### Tuning the mean nearest-neighbour distance of HfSnPb2O6 (P4/m) through the biaxial strain in the (001) plane

The target for HfSnPb2O6 (P4/m) is a mean nearest-neighbour distance of 2.1987 Å, within 0.0010 Å. The setting to find is the biaxial strain in the (001) plane, and SevenNet-0 calculations in SevenNet 0.13.0 are used for it. The choice is limited to -2.25, -1.5, -0.75 and 0 %. Settings in between can't be run.

Run one is at 0 % and yields 2.2056 Å. So far the result is too high. We know that stretching a crystal usually moves its atoms apart. That points to −0.75 %, which gives 2.1983 Å. The search ends at −0.75 %, where 2.1983 Å is close enough to 2.1987 Å.